## Screening crystals that contain selenium by maximum zone-centre phonon frequency without LO shift

Target: a maximum zone-centre phonon frequency without LO shift of 301.2 cm⁻¹, within 10.0 cm⁻¹. Candidates: 12 crystals that contain selenium. Each is calculated with SevenNet-l3i5 in SevenNet 0.13.0, one at a time. Earlier calculations give the volume per atom for each candidate. These values are listed below.

| candidate | volume per atom (Å³) |
|---|---|
| Cd2SeS (P3m1) | 28.06 |
| Zn5Cd2SeS6 (R3m) | 22.27 |
| CaRuSeO2 (P4/mmm) | 16.28 |
| Zn2SeS (P6_3mc) | 21.95 |
| Li2VSe2 (P-4m2) | 21.06 |
| Hg4TeSe3 (P3m1) | 32.47 |
| ZnGeSeC (I2_12_12_1) | 17.60 |
| La3Se4Br (C2/m) | 32.46 |
| Cu2SeS (P3m1) | 18.27 |
| ScAlGaInSe6 (R3) | 23.69 |
| InAuSe2 (R-3m) | 22.88 |
| MnCd2SeS2 (P3m1) | 26.07 |

The choice is guided by earlier results for crystals that contain selenium. In these, the maximum zone-centre phonon frequency without LO shift is mostly lower where the volume per atom is larger.

First candidate: ZnGeSeC. Result: 600.3 cm⁻¹.

This is too high. A crystal with a larger volume per atom is next: Cd2SeS, with 28.06 Å³. It gives 242.7 cm⁻¹.

A straight line through the last two results puts the target at a volume per atom of about 26.35 Å³. Of those left, MnCd2SeS2 is nearest, with 26.07 Å³. It gives 266.1 cm⁻¹.

The linear estimate for the volume per atom is about 23.09 Å³. InAuSe2 comes closest among the remaining candidates, at 22.88 Å³. Result: 124.7 cm⁻¹.

InAuSe2 did not follow the expected trend. Its result moved away from the target, so the volume per atom does not explain everything. The search continues. To bring the value up, a crystal with a smaller volume per atom is chosen. This is Li2VSe2 (21.06 Å³), which gives 371.0 cm⁻¹.

Drawing a straight line through the last two results gives a volume per atom near 21.58 Å³. Next is Zn2SeS, with 21.95 Å³. It gives 303.6 cm⁻¹.

This crystal matches the target. No further candidates are needed.